For Si2GeO6 (C222), we need the strain along [001] under uniaxial stress at which its transverse strain comes to 0.209 % within 0.040 %. We find it with r2SCAN runs in VASP. We can run at -1, -0.5, +0.5 and +1 % only.

The first run, at -1 %, gives 0.446 %. The value so far is too high. Since a crystal that is stretched in one direction usually shrinks across it, the next run uses +0.5 %, which gives -0.216 %. A straight line through the last two runs reaches the target at about -0.46 %. The nearest available setting is -0.5 %, which gives 0.229 %. This lies within the tolerance of the target, so the search ends after three runs.